## Selecting from crystals that contain antimony by effective electron mass

Our task is to find, among 12 crystals that contain antimony, a crystal with an effective electron mass of 0.173 mₑ, within 0.020 mₑ. Each candidate is calculated in turn with PBEsol, using VASP. Before starting, we list the band gap of each candidate, which is known from earlier calculations.

| candidate | structure | band gap (eV) |
|---|---|---|
| AlGa2Sb2P | I-4m2 | 0.431 |
| Al3In3SbAs3P2 | P31m | 0.720 |
| Zr4CoIr3Sb4 | P-43m | 1.253 |
| LiZnSb | half-Heusler | 0.758 |
| K3Ca2SbO6 | Fddd | 2.843 |
| Al3GaGeSb2Te | Cm | 0.617 |
| NaSrSb | P-62m | 0.939 |
| Al3GaSb4 | I-42m | 0.764 |
| Al2Ga3Sb3As2 | Cm | 0.324 |
| Ga2In2SbP3 | Fmm2 | 0.310 |
| Al4Ga2Sb5As | Cm | 0.467 |
| Al2Ga4SbAs3P2 | Cm | 0.423 |

Earlier results for crystals that contain antimony show that those with a larger band gap mostly have a larger effective electron mass, and this guides our choice among the candidates. Beginning with Al4Ga2Sb5As, we find an effective electron mass of 0.071 mₑ. As the last result is too low, we pick Al3GaGeSb2Te, whose band gap of 0.617 eV is larger, and find 0.143 mₑ. Since the value is too low, the search turns to a larger band gap, choosing Al3In3SbAs3P2 (0.720 eV). It gives 0.068 mₑ. Contrary to the rule of thumb, Al3In3SbAs3P2 took us further from the target, which shows that the band gap does not decide everything. The search goes on. To raise the result, a candidate with a larger band gap is selected: Al3GaSb4 (0.764 eV), giving 0.141 mₑ. To raise the result, a candidate with a larger band gap is selected: NaSrSb (0.939 eV), giving 0.164 mₑ. This crystal thus meets the target of 0.173 mₑ within the tolerance, and the search is complete after five runs.